Finding the pressure that gives GeO2 (rutile) the volume per atom I want

The aim is to locate the pressure for which the volume per atom of GeO2 (rutile) comes to 9.132 Å³ within 0.020 Å³, using PBEsol in VASP. The choice is restricted to 0, 2, 4 and 8 GPa, since those are the only settings at which runs can be made.

Starting at 0 GPa, the calculation yields 9.426 Å³. Because pressure lowers the volume per atom, a result that is too high points toward 4 GPa. Running that setting gives 9.266 Å³. Drawing a straight line through the two most recent points puts the target near 7.4 GPa, so the next run is at 8 GPa, the closest setting available, and it yields 9.123 Å³. That is within the tolerance of the target, so the search stops here.